**Mean nearest-neighbour distance of Fe4CoNi3 (P4mm) as a function of biaxial strain in the (100) plane**

The mean nearest-neighbour distance of Fe4CoNi3 (P4mm) depends on the biaxial strain in the (100) plane. The setting at which it reaches 2.460 Å, within 0.002 Å, is located here by calculations with MEAM in LAMMPS 22 Jul 2025. Calculations can be performed only at the following settings: 0, +1, +2 and +3 %.

The initial run is made at 0 %. It gives 2.485 Å. A value that is too high at the extreme setting used first confines the search to one side. Accordingly, the next run is made at +2 % and gives 2.459 Å. The deviation from the target is within the tolerance, and the search ends here. Exactly 2.460 Å would, on interpolation between the runs, correspond to a setting of about +1.92 %.